The question here is which strain along [001] under uniaxial stress gives Ba2HfPbO6 (P4/mmm) a volume per atom of 15.34 Å³, within 0.02 Å³. We calculate the volume per atom with PBE, using the unnamed code. Only the settings -2.4, -1.2, 0, +1.2 and +2.4 % are open to us for calculations.

We start at 0 % and obtain 15.55 Å³. So far the result is too high. We know that stretching a crystal usually gives it more volume. This points to -1.2 %, which yields 15.44 Å³.

A linear estimate from the last two points puts the target at about -2.3 %. The closest setting available is -2.4 %, and it yields 15.34 Å³. This meets the target of 15.34 Å³ within the tolerance, and the search finishes after three runs.